A crystal with a formation energy of −0.756 eV/atom, within a tolerance of 0.050 eV/atom, is sought among 12 crystals of space group P-6m2. Calculations are performed one crystal at a time, with WC in SIESTA.

The mean nearest-neighbour distance of each candidate is known from earlier calculations and is listed below.

```
candidate  mean nearest-neighbour distance (Å)
Al3Cd                                   2.8520
Al3In                                   2.8688
La2Be3As4                               2.3706
InSb2P3                                 2.6724
AlSb2P3                                 2.5829
GaSb2P3                                 2.6253
InAu2Sn                                 2.8282
Nb5C2N3                                 2.2275
TlSb2P3                                 2.5777
Al3Hg                                   2.8334
Nb4N2O                                  2.1369
Nb4As2O                                 2.3104
```

Among crystals of space group P-6m2, a larger mean nearest-neighbour distance has mostly been found together with a higher formation energy in earlier results, and the search is guided accordingly.

1. A first calculation for Al3Cd gave a formation energy of 0.055 eV/atom.
2. As the last result is too high, La2Be3As4, with a smaller mean nearest-neighbour distance (2.3706 Å), was calculated next and gave −0.503 eV/atom.
3. A straight line through the last two results put the target at a mean nearest-neighbour distance of about 2.1523 Å. Of the remaining candidates, Nb4N2O came nearest (2.1369 Å) and gave −1.133 eV/atom.
4. Joining the last two results by a straight line, the target corresponds to a mean nearest-neighbour distance of approximately 2.2767 Å. The calculation for Nb4As2O, the nearest remaining candidate at 2.3104 Å, gave −0.755 eV/atom.

The result lies within the tolerance, and the crystal is taken as the one that was looked for.